The question is which pressure brings the volume per atom of TaMo7 (C2/m) to 15.03 Å³, with a tolerance of 0.04 Å³. It is answered with LDA calculations in GPAW 26.7.0. The available settings are limited to 0, 4, 8 and 16 GPa.

Starting at 0 GPa, the result is 15.24 Å³. The last result is too high. Given that pressure lowers the volume per atom, the search moves to 8 GPa. This setting yields 14.83 Å³. Fitting a straight line to the last two results puts the target near 4.1 GPa. The run is made at 4 GPa, the nearest available setting, giving 15.03 Å³. This meets the target within the tolerance. The search ends after three runs.